Which of 13 crystals that contain tin has a formation energy of -2.518 eV/atom, within 0.090 eV/atom, was determined by calculating the formation energy of the candidates one by one with PBE+U in VASP 6.6.1.

The table below summarizes the mean atomic mass of the candidates, which was known prior to the search.

| candidate | mean atomic mass (u) |
|---|---|
| Mn3SnP4O16 (Pm) | 28 |
| GdCu5Sn (Pnma) | 85 |
| Gd3NiSn2 (Pnma) | 128 |
| CsFeSnO4 (Imm2) | 53 |
| TlFeSn2O6 (P4mm) | 59 |
| Sm2Eu3Sn3 (P6_3/mcm) | 139 |
| Sr11Eu3Sn3P12 (R3) | 74 |
| Ba3Cr2SnO9 (P6_3mc) | 52 |
| Mn3NiSn2O8 (Imma) | 42 |
| EuNb3W3Sn5 (R-3m) | 131 |
| SrMnSn2O7 (Ama2) | 45 |
| Rb2Mn3SnO9 (P6_3/m) | 40 |
| Gd3AgSnTe7 (P6_3) | 133 |

For crystals that contain tin, earlier results indicate that the formation energy is mostly higher when the mean atomic mass is higher. This relation was applied in selecting the candidates.

The first candidate was EuNb3W3Sn5, for which a formation energy of -0.022 eV/atom was obtained. A crystal with a lower mean atomic mass was required, since the result was too high. For Mn3SnP4O16, with 28 u, the calculation yielded -2.459 eV/atom. This crystal is therefore the one that was sought, and the search was ended.